**Searching over the biaxial strain in the (001) plane for a wanted band gap in MgZnAl4O8 (F-43m)**

The question is at what biaxial strain in the (001) plane the band gap of MgZnAl4O8 (F-43m) equals 4.19 eV, give or take 0.01 eV. Each run is a PBE calculation in Quantum ESPRESSO 7.5. The choice is limited to 0, +0.75, +1.5 and +2.25 %. Settings in between can't be run.

Run one is at 0 % and yields 4.33 eV.
We started at the end of the range, and the result came out too high. That leaves settings on one side only. Next is +1.5 %, which gives 4.19 eV.
That is within the tolerance, so the search stops here.